**Selection of a crystal by effective electron mass from crystals of three elements**

The aim is to find, among 15 crystals of three elements, one with an effective electron mass of 1.7 mₑ, within 0.1 mₑ. Candidates are calculated one after the other with PBEsol in VASP.

The table lists the band gap of every candidate, taken from earlier calculations.

| candidate | structure | band gap (eV) |
|---|---|---|
| CsPbBr3 | cubic perovskite | 1.43 |
| Ga4As3F3 | Cm | 0.76 |
| VBO4 | I-4 | 2.90 |
| Li2CO3 | C2/c | 5.01 |
| ZrTi3O8 | Immm | 1.97 |
| ScNbO4 | Pc | 2.67 |
| AlBiO3 | R-3c | 2.47 |
| NbGaO4 | C2/m | 3.58 |
| K2Sb4S7 | C2/c | 1.11 |
| Zr2Pb3O7 | I4/mmm | 2.01 |
| Al3InP4 | R3m | 1.06 |
| Mg4Te3Se | P-43m | 2.05 |
| Na3SbO4 | I-43m | 2.10 |
| Mg2SnO3 | P-3m1 | 0.43 |
| CsScSe2 | R-3m | 1.15 |

Previous results on crystals of three elements indicate that the effective electron mass is mostly larger when the band gap is larger. This trend directs the search.

1. The search starts with Al3InP4, which gives 0.3 mₑ.
2. Below target, so the next candidate is VBO4, with a larger band gap of 2.90 eV. It gives 2.6 mₑ.
3. Linear estimate from the last two results: a band gap of about 2.18 eV. The closest remaining candidate is Na3SbO4, at 2.10 eV. Result: 0.4 mₑ.
4. A straight line through the last two results puts the target at a band gap of about 2.57 eV. Of the remaining candidates, AlBiO3 comes nearest (2.47 eV) and gives 0.4 mₑ.
5. Since the value is below the target, the search moves to a larger band gap. ScNbO4, at 2.67 eV, yields 1.6 mₑ.

The target is met by ScNbO4, at 1.6 mₑ, after five runs.